Search for a given minimum direct gap among crystals that contain sulfur

The aim is to identify, among 9 crystals that contain sulfur, a crystal whose minimum direct gap is 1.60 eV within 0.05 eV. Calculations with PBE in FLEUR MaX-R8.1 are performed on one candidate at a time. The atomic positions and cell shapes were taken from earlier relaxations carried out with PBEsol.

For all candidates, the mean atomic mass is available beforehand and appears in the table that follows.

\begin{tabular}{lr}
\hline
candidate & mean atomic mass (u) \\
\hline
Cd2HgS3 (Imm2) & 87 \\
Ge3TeSeS (P3m1) & 76 \\
Mg3Se2S (Imm2) & 44 \\
Zn2SeS (Pmn2\_1) & 60 \\
Zn3SeS2 (P3m1) & 57 \\
CdPb3Se3S (R3m) & 125 \\
CdZnS2 (R3m) & 60 \\
Zn2SO (Cm) & 45 \\
ZnCd2S3 (I-4m2) & 64 \\
\hline
\end{tabular}

For crystals that contain sulfur, the minimum direct gap has been found in most cases to decrease as the mean atomic mass increases, which informs the selection of the next candidate.

Starting with CdZnS2, the calculated minimum direct gap amounts to 1.40 eV.

This result is too low, so a crystal with a lower mean atomic mass is taken next: Zn3SeS2, whose mean atomic mass is 57 u. It gives 1.62 eV.

The result matches the target of 1.60 eV, so this crystal is the one sought, found after two runs.